Screening crystals of space group R3m that contain oxygen for a crystal with a given band gap

The task is to pick, from 11 crystals of space group R3m that contain oxygen, a crystal with a band gap of 3.58 eV within 0.10 eV. We calculate the band gap with G0W0@PBE in VASP 6.6.1, one candidate at a time. These calculations start from structures previously relaxed with PBE. The mean atomic mass of each candidate is already known and is listed below.

| candidate | mean atomic mass (u) |
|---|---|
| ScAlO3 | 24.0 |
| RbTaO3 | 62.9 |
| KBrO3 | 33.4 |
| PbCO3 | 53.4 |
| ZrAlIn2BO6 | 41.3 |
| Cu3AuSO | 72.6 |
| TiSnPb2O6 | 67.7 |
| NaCNO | 16.3 |
| ZrTiPb2O6 | 64.9 |
| MgScGaO4 | 29.0 |
| PbTiO3 | 60.6 |

Earlier results help here. Among crystals of space group R3m that contain oxygen, those whose mean atomic mass is higher mostly have a band gap that is smaller, and this guides the choice.

For ZrTiPb2O6, the first candidate, the result is 3.81 eV. Since the result is too high, we move to TiSnPb2O6, whose mean atomic mass of 67.7 u is higher. Its result is 3.64 eV. This is the crystal that was sought, so the search ends here.